This search looked for a crystal among 10 crystals of space group P-62m whose elastic constant C12 came to 84.79 GPa within 4.00 GPa, calculating each candidate in turn with PBEsol in the unnamed plane-wave code. The formation energy of each candidate was known from earlier calculations and is listed in the table below.

| candidate | formation energy (eV/atom) |
|---|---|
| ThK2F6 | −3.62 |
| ThCs2F6 | −3.60 |
| SrLiP | −0.99 |
| ThRb2F6 | −3.60 |
| ZrHfSn | −0.48 |
| TiNbSi | −0.73 |
| Sc3Al3Ga2Ir | −0.81 |
| TiPdSi | −0.89 |
| CaLiP | −1.07 |
| BaLiP | −0.90 |

Among crystals of space group P-62m, a higher formation energy had mostly gone with a higher elastic constant C12 in earlier results, and the candidates were chosen accordingly.

The first candidate was ThRb2F6, with an elastic constant C12 of 34.68 GPa.

The value lay below the target. CaLiP, with a higher formation energy of −1.07 eV/atom, was calculated next and gave 23.52 GPa.

With CaLiP, the result went the wrong way despite the rule of thumb, which showed that the formation energy alone did not settle the matter. The search was continued. A result that low called for a higher formation energy. The next candidate, ZrHfSn, with a formation energy of −0.48 eV/atom, gave 86.61 GPa.

This crystal was the one sought, and no further candidates were examined.